Finding the share of B replaced by Al that gives BN (wurtzite) the wanted density

At which share of B replaced by Al does the density of BN (wurtzite) reach 3.315 g/cm³, within 0.010 g/cm³? We answer this with calculations using PBE+D3(BJ) in CP2K 2026.2. The available settings are 0, 25, 50, 75 and 100 %, and runs can only be done at these values.

The first run, at 25 %, gives 3.422 g/cm³. Since the value is too high and we do not yet know which way to go, we add a run at 0 %, which gives 3.492 g/cm³. The last change went in the wrong direction. On the other side, at 75 %, the result is 3.314 g/cm³. Good, that lies within the tolerance of the target value. The search ends here.